The task is to find, among 13 films that contain silicon, one whose work function is 4.70 eV within 0.05 eV. The work function comes from r2SCAN calculations in the unnamed code, run for one candidate at a time.

Earlier calculations give the mean nearest-neighbour distance for every candidate, listed below.

\begin{tabular}{lrrr}
\hline
candidate & crystal structure & film & mean nearest-neighbour distance (Å) \\
\hline
Co2NiSi6(100) & I4/mmm & 7.5 Å & 2.29 \\
TiRu2Si(110) & Heusler & 18.9 Å & 2.55 \\
Ti4PtSi2Ge(010) & – & 7 Å, Pt at the surface & 2.55 \\
Pt2SiGe(010) & Pmc2\_1 & 17.9 Å & 2.41 \\
ZrHfCo4Si4(010) & C2/m & 5.5 Å & 2.31 \\
NiSi(001) & Pnma & 11.0 Å & 2.26 \\
Ni2Pd3PtSi3(010) & Amm2 & 5.3 Å & 2.31 \\
ThCu2Si2(100) & P4/nmm & 6.1 Å & 2.51 \\
Si3GeSnC3(11-20) & P3m1 & 5.0 Å & 1.93 \\
Ti2MoSi6(001) & C222 & 12.9 Å & 2.54 \\
Co2Ir7Ru5Si14(110) & – & 15 Å, Co at the surface & 2.44 \\
Zr3Hf4NbSi8(001) & – & 12 Å, Nb at the surface & 2.54 \\
VMo4Si2Ge(101) & I4/mcm & 8.6 Å & 2.52 \\
\hline
\end{tabular}

Among films that contain silicon, a larger mean nearest-neighbour distance has mostly gone with a smaller work function in earlier results, so the next candidate is chosen accordingly.

1. Starting with Ti2MoSi6(001), the calculated work function is 3.67 eV.
2. The result is below the target, so I moved to a crystal with a smaller mean nearest-neighbour distance, namely NiSi(001) at 2.26 Å. It gives 4.48 eV.
3. That is too low, so the next pick has a smaller mean nearest-neighbour distance: Si3GeSnC3(11-20), with 1.93 Å. It gives 4.69 eV.

The value is acceptably close to 4.70 eV, which makes this crystal the answer.